In search of the right pressure: the lattice parameter c of NbN (NiAs type)

Calculations with PBE, performed in VASP, are used to locate the pressure at which NbN (NiAs type) has a lattice parameter c of 5.486 Å, within 0.005 Å. Calculations are available only at the following settings: 0, 5, 10, 15 and 20 GPa.

The search begins at 10 GPa, where the result is 5.509 Å.

It is well established that pressure usually shortens the lattice parameters. As the current result was too high, the setting 15 GPa was the sensible next choice, and it returned 5.484 Å.

The result falls within the tolerance, which concludes the search.